Finding the strain along [0001] under uniaxial stress that gives Si2Ge (P3m1) the minimum direct gap we want

Our task is to find the strain along [0001] under uniaxial stress at which Si2Ge (P3m1) has a minimum direct gap of 1.995 eV, within 0.009 eV. We shall do this by running HSE06@PBE calculations in GPAW. Note for beginners: the structures were not relaxed with the same method. That step was done beforehand with PBEsol. Each calculation has to use one of the settings listed here: -1, 0, +1 and +2 %.

Starting at 0 %, we obtain 1.901 eV.

We are below the target, and we cannot tell from one result which way to go. A run at +2 % gives 1.995 eV.

That is close enough to the target of 1.995 eV, and we can stop.